Among 9 crystals of space group P-3m1, a crystal with a maximum zone-centre phonon frequency without LO shift of 487.27 cm⁻¹ ± 20.00 cm⁻¹ is sought. Candidates are calculated one after another using MACE at the MACE-MPA-0 level.

Earlier calculations provide the volume per atom for every candidate, as shown below.

```json
[
  {"candidate": "Ho2SO2", "volume per atom (Å³)": 16.4},
  {"candidate": "Ti2MoN3", "volume per atom (Å³)": 9.8},
  {"candidate": "SrAl2SnO6", "volume per atom (Å³)": 12.4},
  {"candidate": "CoCuPd", "volume per atom (Å³)": 13.1},
  {"candidate": "Ni3Ag2Au", "volume per atom (Å³)": 14.5},
  {"candidate": "Zr4Nb2CN5", "volume per atom (Å³)": 11.8},
  {"candidate": "Y2PTe2Se", "volume per atom (Å³)": 25.8},
  {"candidate": "Ni4Ag2Au3Sn3", "volume per atom (Å³)": 16.4},
  {"candidate": "LaYO3", "volume per atom (Å³)": 15.2}
]
```

For crystals of space group P-3m1, earlier results indicate that the maximum zone-centre phonon frequency without LO shift is mostly lower where the volume per atom is larger. The candidates are chosen on this basis. The search begins with Ni4Ag2Au3Sn3, giving 177.44 cm⁻¹. To bring the value up, the next pick had a smaller volume per atom. It was Ti2MoN3, whose volume per atom was 9.8 Å³, and the result was 493.99 cm⁻¹. The result lies within the tolerance, and the crystal is taken as the one that was looked for.